The strain along [001] under uniaxial stress at which BaS (rock salt) has a volume per atom of 34.014 Å³ (tolerance 0.050 Å³) is determined from a series of PBE calculations with VASP. Calculations are available only at -2, -1, 0, +1 and +2 %.

At −2 %, the calculation yields 33.174 Å³. The result is too low. The next setting, −1 %, was taken on the side indicated by the fact that stretching a crystal usually gives it more volume. It gave 33.404 Å³. A straight line through the last two runs reaches the target at about +1.7 %. The nearest available setting is +2 %, which gives 34.104 Å³. The target is bracketed by the runs at −1 % and +2 %. A run at +1 %, in between, yields 33.869 Å³. Neither +1 % nor +2 % gives a result within the tolerance, although the target 34.014 Å³ lies between their results and no setting lies between them. The better of the two is +2 %, at 34.104 Å³. The linear estimate for the target is about +1.6 %.